The biaxial strain in the (001) plane at which the band gap of WMoS4 (Pm) equals 1.040 eV within 0.020 eV is sought. Calculations are carried out with GFN1-xTB in tblite. Only the settings 0, +0.75, +1.5 and +2.25 % are available for runs.

The first run is made at 0 % and gives 1.432 eV. Because the first run was placed at the end of the available range and its value was too high, the search is restricted to the settings on one side. The next run uses +1.5 %, and 1.171 eV is obtained. A straight line through the last two runs reaches the target at about +2.25 %. The nearest available setting, +2.25 %, is used next and gives 1.049 eV. The target is thereby met within the tolerance, so no further runs are made.